### Ag3Pd (P-6m2): adjusting thickness of a film with (11-20) faces to reach a chosen work function

At which thickness of a film with (11-20) faces does Ag3Pd (P-6m2) have a work function of 4.15 eV, within 0.01 eV? We answer this question with PBE calculations in SIESTA. For the geometry, we rely on a prior relaxation with PBEsol. For this question, the available settings are 4.2, 5.6, 7.1 and 8.5 Å, and we cannot compute any values in between.

We start at 7.1 Å and obtain 4.12 eV.

The result falls short of the target. To find the direction, we need a second run, and at 5.6 Å it gives 4.15 eV. This lies within the tolerance of the target, so the search ends after two runs.